## Finding the strain along a shortest lattice vector under uniaxial stress that gives In2SeS (single layer) a desired minimum direct gap

Suppose we need the minimum direct gap of In2SeS (single layer) to be 1.513 eV, within 0.010 eV. Calculations with PBE in VASP tell us which strain along a shortest lattice vector under uniaxial stress achieves this. Calculations are available only at the following settings: 0, +1.2, +2.4 and +4.8 %.

A first calculation at 0 % yields 1.656 eV.
Starting at the limit of the range, the first run gave too high a value. The remaining settings all lie on one side of it. Of these, +1.2 % comes next. Its run gives 1.582 eV.
From a linear estimate based on the last two runs, the target should be reached near +2.3 %. The closest setting we can use is +2.4 %, and it yields 1.508 eV.
That is close enough to the target of 1.513 eV, and the search stops.

Each run mentioned above appears in the table that follows, listed in the sequence in which it was made.

| strain (%) | minimum direct gap (eV) |
|---|---|
| 0 | 1.656 |
| 1.2 | 1.582 |
| 2.4 | 1.508 |